### Which of the crystals of space group Cmmm has the wanted shear modulus

We look for a crystal among 9 crystals of space group Cmmm with a shear modulus of 57 GPa. A deviation of up to 3 GPa is accepted. Each candidate is calculated separately with SevenNet at the SevenNet-0 level.

The mean nearest-neighbour distance of every candidate is already known from earlier calculations. Here they are.

| candidate | mean nearest-neighbour distance (Å) |
|---|---|
| Mg3ZnSe4 | 2.73 |
| SnTeO4 | 2.13 |
| VGeO4 | 1.92 |
| NbTeO | 2.27 |
| GeTeO4 | 1.99 |
| RbTa2O5 | 2.12 |
| NaLiTa2O6 | 2.09 |
| FePb3S4 | 2.74 |
| TaRuO4 | 2.01 |

For crystals of space group Cmmm, earlier results link mean nearest-neighbour distance and shear modulus. As the mean nearest-neighbour distance rises, the shear modulus usually falls. The choice follows that link. Candidate 1 is NbTeO. It gives 21 GPa. Since the value is too low, we look for a smaller mean nearest-neighbour distance. VGeO4 has 1.92 Å. It gives 78 GPa. Since the value is too high, we look for a larger mean nearest-neighbour distance. SnTeO4 has 2.13 Å. It gives 58 GPa. This crystal meets the target of 57 GPa within the tolerance. We stop here, after three runs.